Target: a gap between filled and empty levels of 1.890 eV, within 0.200 eV, among 11 point defects in crystals that contain bismuth. Each candidate is calculated in turn with HSE06 in the unnamed plane-wave code.

Each candidate's change in volume per atom, as obtained in earlier calculations, is given in the table.

| candidate | crystal structure | defect | change in volume (%) |
|---|---|---|---|
| MoBi6O12 | R-3 | 8.33% S | 10.291 |
| Bi2SeO2 | I4/mmm | 25% In | 2.579 |
| Bi2O3 | P31c | 12.5% Cd | 1.614 |
| AlBiO3 | R3c | 7.14% Sb | 0.334 |
| MgBi2O6 | P4_2/mnm | Ti-doped, cell of 36 atoms | −1.747 |
| Al4Bi2O9 | Pbam | Ge-doped, cell of 30 atoms | −1.046 |
| TiBi2O5 | Cmc2_1 | S-doped, cell of 32 atoms | 3.576 |
| Sr2Ca2BiSbO | I4mm | As-doped, cell of 35 atoms | −1.536 |
| BaBiO3 | C2/m | 25% As | −6.122 |
| La3Au3Bi4 | I-43d | Se-doped, cell of 40 atoms | −0.478 |
| Mg2BiAsO6 | Cmcm | S-doped, cell of 40 atoms | 3.540 |

Earlier results for point defects in crystals that contain bismuth show that those with a larger change in volume per atom mostly have a larger gap between filled and empty levels, which guides the choice. S-doped Mg2BiAsO6 comes first and gives 4.116 eV. This is too high, so a crystal with a smaller change in volume per atom is next: Ti-doped MgBi2O6, at −1.747 %. It gives 0.000 eV. A linear estimate from the last two results gives a change in volume per atom of about 0.681 %. The closest remaining candidate, AlBiO3 with 7.14% Sb at 0.334 %, yields 4.096 eV. A straight line through the last two points meets the target at a change in volume per atom of about −0.787 %, so Ge-doped Al4Bi2O9 (−1.046 %) is next. It gives 1.975 eV. This crystal satisfies the target within tolerance and is the one sought.